Screening crystals that contain copper for a target basal-plane phonon-limited resistivity at 300 K

A basal-plane phonon-limited resistivity at 300 K of 2.1 μΩ cm, with a tolerance of 0.3 μΩ cm, is to be found among 9 crystals that contain copper. Each candidate is calculated separately with r2SCAN in the unnamed code.

From earlier calculations, Drude plasma energy is available for every candidate and is given in the table below.

```
candidate,Drude plasma energy (eV)
AlNiCu2 (P4/mmm),6.533
InNi2Cu (I4/mmm),6.050
Cu5Ag (P4/mmm),8.736
SrCuAgGe2 (I-4m2),5.586
CuRu5 (P-6m2),6.742
AlCu3 (I4/mmm),8.642
NiCu2 (I4/mmm),6.439
Al3CuRu2 (P4/mmm),5.249
AlCu (WC type),6.079
```

For crystals that contain copper, earlier results show that a higher Drude plasma energy mostly goes with a lower basal-plane phonon-limited resistivity at 300 K. This was used to guide the choice. Starting with AlCu3, a value of 4.3 μΩ cm is found. Too high a value is obtained, so the search moves to a higher Drude plasma energy. Cu5Ag, at 8.736 eV, gives 2.2 μΩ cm. The result lies within tolerance, so this is the crystal being searched for.